Choosing the pressure for W2TeSe3 (P3m1) to reach a set effective hole mass

This search looks for the pressure that brings the effective hole mass of W2TeSe3 (P3m1) to 0.803 mₑ, with a tolerance of 0.010 mₑ, using LDA calculations run in GPAW. These calculations start from structures that had previously been relaxed with rev-vdW-DF2. The available settings for this search are 0, 2, 4 and 8 GPa, so the answer has to be taken from these alone.

At 0 GPa, the starting point, the result is 1.053 mₑ.

Since the value from the first run is too high and that run already used the end of the range, every remaining candidate lies on one side. The next candidate, 2 GPa, gives 0.955 mₑ.

A straight line through the last two runs reaches the target at about 5.1 GPa. The nearest available setting is 4 GPa, which gives 0.892 mₑ.

Based on a linear estimate through the last two runs, the target should lie at about 6.8 GPa. At 8 GPa, the nearest available setting, the result is 0.809 mₑ.

This lies within the tolerance, which completes the search.